This memo tracks a search through 11 crystals of four elements for an effective electron mass of 0.109 mₑ, within 0.020 mₑ. Each candidate is run separately with PBEsol in SIESTA.

We already have the minimum direct gap of every candidate from earlier calculations. The table sums it up.

\begin{tabular}{lr}
\hline
candidate & minimum direct gap (eV) \\
\hline
YScAl2O6 (Fm-3m) & 1.754 \\
MgZn2Hg2S5 (Imm2) & 1.149 \\
La2ZnSiO6 (R-3) & 4.328 \\
Mg2HgSe2S (Cmc2\_1) & 1.610 \\
ScAlCdO4 (R3m) & 1.729 \\
ScAlGa2N4 (Pm) & 2.772 \\
AlGaInP3 (P3m1) & 1.183 \\
LuScAl2O6 (P-6m2) & 2.561 \\
Zn8Te3Se3S2 (Pm) & 0.788 \\
Mg2Cd3SeS4 (R3m) & 1.679 \\
Sr2HfTiO6 (P4/m) & 2.684 \\
\hline
\end{tabular}

Earlier results for crystals of four elements show that a larger minimum direct gap mostly goes with a larger effective electron mass. We use that to guide the choice.

Our first run is on YScAl2O6, which gives 0.618 mₑ.

The result is above target, so a smaller minimum direct gap is called for. Zn8Te3Se3S2 has 0.788 eV and comes out at 0.116 mₑ.

So this is the one, and the search ends here.